We want the pressure at which InNi2Sb (Immm) has a lattice parameter b of 4.498 Å, give or take 0.004 Å. To find it we run PET-OMat-S calculations with UPET. What we have to work with is a fixed set of settings, namely 0, 2, 4, 6 and 8 GPa.

The first run is at 8 GPa, and it comes out at 4.423 Å. What we have so far is too low. Physics helps here: pressure usually shortens the lattice parameters. Following that, the next setting is 4 GPa, and it gives 4.459 Å. From the last two runs, a straight line suggests about −0.3 GPa. So 0 GPa is next, being the nearest we have, and it comes out at 4.497 Å. That result is within the tolerance, and the search ends.